# A crystal with a target band gap from a set of crystals that contain calcium

Target: a band gap of 4.1 eV, within 0.2 eV, among 17 crystals that contain calcium. Each candidate is calculated in turn with PBEsol in GPAW 26.7.0. Earlier calculations give the formation energy of each candidate, listed below.

| candidate | formation energy (eV/atom) |
|---|---|
| CaZrFe4 (F-43m) | 0.01 |
| CaZrTiPbO6 (Pm) | −2.84 |
| Ca4CI4 (I4/mmm) | −1.09 |
| CaCu2Bi2 (P-3m1) | −0.14 |
| Ca2Si2AsP2Cl3 (Cm) | −0.83 |
| Sr2CaMoO6 (Fm-3m) | −2.68 |
| Ca3Hf4SnO12 (Im-3) | −3.16 |
| Ca2ZrRuO6 (Fm-3m) | −2.53 |
| CaZnO2 (P-4m2) | −2.10 |
| CaMgHfGe2 (Cmmm) | −0.53 |
| Ca2Ge2Te3Se3 (Cm) | −0.65 |
| Rb2CaH4 (I4/mmm) | −0.35 |
| CaLi6Cl8 (Fm-3m) | −1.97 |
| Ca3SnTe4 (Pm-3m) | −1.29 |
| CaTi2ZnO6 (P4/mmm) | −2.53 |
| Ca2HfSnO6 (Pmm2) | −2.75 |
| Ca6HfO8 (Fm-3m) | −3.15 |

For crystals that contain calcium, earlier results show that a higher formation energy mostly goes with a smaller band gap, and the choice of candidates follows this.

The band gap of Sr2CaMoO6, the first candidate, comes out as 2.0 eV. Since the value falls short of the target, Ca3Hf4SnO12 follows, with a lower formation energy (−3.16 eV/atom) and a result of 4.2 eV. With the target of 4.1 eV met within tolerance, this crystal ends the search. In total, two runs were made.